Task: find the pressure at which the density of states near the Fermi level of TiNbAlRu (F-43m) reaches 1.20 states/eV per atom, within 0.01 states/eV per atom. Calculations use rev-vdW-DF2 in CP2K. The input structures had already been relaxed using PBE. The calculations cover 0, 2.5, 5, 7.5 and 10 GPa. No other settings are available.

We begin at 0 GPa and get 1.34 states/eV per atom. Too high on the first run, which used an end setting. The remaining settings all lie on one side. Next: 5 GPa. Result: 1.26 states/eV per atom.

Moving the right way, but not yet there. Next run: 10 GPa. It gives 1.20 states/eV per atom. This is within the tolerance. The search ends after three runs.